The question here is which of 12 crystals that contain indium reaches a band gap of 1.622 eV, give or take 0.200 eV. We calculated the band gap one candidate at a time, using HSE06 in VASP 6.6.1. All crystal structures come from an earlier relaxation with PBE. The table below lists the mean atomic mass of each candidate, which we already know.

| candidate | structure | mean atomic mass (u) |
|---|---|---|
| YAl2InN4 | P-42m | 39.21 |
| In5AsP3N | Cm | 75.60 |
| GaIn5N6 | P3m1 | 60.66 |
| In5BN6 | Cm | 55.75 |
| ScInS3 | Cm | 51.19 |
| YSc2InN4 | P4mm | 43.71 |
| In2PN | P3m1 | 68.66 |
| GaInO3 | P6_3/mmc | 46.51 |
| AlInBiAs | P3m1 | 106.43 |
| InF3 | R-3c | 42.95 |
| ScGaIn2O6 | R3 | 44.03 |
| Ga2InN3 | P6_3mc | 49.38 |

For crystals that contain indium, a higher mean atomic mass usually goes along with a smaller band gap, based on earlier results. This helped us choose the next candidate.

The first candidate is InF3, and its band gap comes out as 6.109 eV. This is too high, so next we tried a crystal with a higher mean atomic mass: AlInBiAs, whose mean atomic mass is 106.43 u. It gives 0.000 eV. This is lower than we want, so we went to In5AsP3N, whose mean atomic mass of 75.60 u is lower. We get 0.000 eV. This is too low, so next we tried a crystal with a lower mean atomic mass: GaIn5N6, whose mean atomic mass is 60.66 u. It gives 0.733 eV. A linear estimate based on the last two results gives a mean atomic mass of about 42.54 u. Of the remaining crystals, YSc2InN4 is closest at 43.71 u, and its result is 1.459 eV. So this is the crystal we were looking for.